## Identification of a crystal with a specified mean nearest-neighbour distance among crystals of three elements

Among 14 crystals of three elements, one with a mean nearest-neighbour distance of 1.84 Å, within 0.03 Å, is sought. The mean nearest-neighbour distance is calculated for one candidate at a time at the PET-OMat-S level with UPET 0.3.1. Known values of the mean atomic mass are given for all candidates in the following table.

| candidate | mean atomic mass (u) |
|---|---|
| Cs3K2Cl5 (P4/mmm) | 65.4 |
| Zr2TaN3 (P-3m1) | 67.6 |
| WSi2C3 (P3m1) | 46.0 |
| Nb3Al3C5 (P6_3/mmc) | 38.2 |
| ZnSiO3 (Imm2) | 28.3 |
| Al4GaSb5 (R3m) | 78.6 |
| NiPt3Si4 (P2_1/m) | 94.5 |
| Ta5VC6 (P-3m1) | 85.6 |
| GaNi2Cu (Heusler) | 62.7 |
| Re2MoO9 (P4/mmm) | 51.0 |
| Na3BiO4 (Cmmm) | 42.7 |
| ZnGa4Au (Pmn2_1) | 90.2 |
| In4CoCu3 (P3m1) | 88.6 |
| Ta3VO10 (Pm) | 53.8 |

For crystals of three elements, it is known from earlier results that the mean nearest-neighbour distance is mostly larger where the mean atomic mass is higher. This relation is applied when candidates are chosen. The first candidate, Ta3VO10, yields a mean nearest-neighbour distance of 1.90 Å. A lower mean atomic mass is sought next because the value is too high, and Re2MoO9, with a mean atomic mass of 51.0 u, gives 1.89 Å. Since this result is too high, a crystal with a lower mean atomic mass is selected next: WSi2C3, with 46.0 u, which gives 1.93 Å. The result for WSi2C3 moves away from the target, contrary to the rule of thumb, indicating that mean atomic mass alone does not determine the outcome. The search is continued. A lower mean atomic mass is sought next because the value is too high, and Na3BiO4, with a mean atomic mass of 42.7 u, gives 2.25 Å. Against the rule of thumb, Na3BiO4 gives a value further from the target. The mean atomic mass is therefore not the only relevant factor, and further candidates are examined. A lower mean atomic mass is sought next because the value is too high, and ZnSiO3, with a mean atomic mass of 28.3 u, gives 1.85 Å. With this value, the target of 1.84 Å is reached, and this crystal was taken as the answer after five runs.